## Setting the band gap of AlBN2 (P3m1) by way of the biaxial strain in the (0001) plane

The question is at what biaxial strain in the (0001) plane the band gap of AlBN2 (P3m1) equals 3.8 eV, give or take 0.1 eV. Each run is a PBE calculation in GPAW 26.7.0. Keep in mind that runs are restricted to -4.5, -3, -1.5 and 0 %.

Run one is at 0 % and yields 4.2 eV. We started at the end of the range, and the result came out too high. That leaves settings on one side only. Next is -1.5 %, which gives 4.0 eV. A straight line through the last two runs reaches the target at about -3.0 %. The nearest available setting is -3 %, which gives 3.7 eV. Good enough. The search is finished.

The table below lists every run so far, earliest first.

```
strain (%)  band gap (eV)
0                     4.2
-1.5                  4.0
-3                    3.7
```